At which biaxial strain in the (100) plane does the effective hole mass of HfTi3O8 (Cm) reach 1.39 mₑ, within 0.01 mₑ? Calculations with PBEsol in VASP answer this. Each candidate setting must come from this list: -2, -1, 0, +1 and +2 %.

At +1 %, the calculation returns 1.35 mₑ.

We are below the target but cannot yet tell which way to move, so the next run uses -1 % and returns 1.39 mₑ.

This one is within the tolerance, and the search finishes.